For Mg3Cu5 (C222), the share of Cu replaced by Ag giving a lattice parameter b of 8.45 Å (within 0.02 Å) is determined by a series of LDA runs in VASP 6.6.1. No settings other than 0, 40, 60, 80 and 100 % were considered in the runs.

At 60 %, the first run yields 8.40 Å.

With the value too low and only one run available, the direction is unknown. A second run is therefore made at 0 %, giving 7.80 Å.

The value moved away from the target with the last step. The setting is taken to the other side, to 100 %, and gives 8.53 Å.

The target is estimated at about 89 % by a straight line through the last two points. A run at 80 %, the nearest available setting, gives 8.46 Å.

With this, the tolerance is satisfied. In total, four runs were made.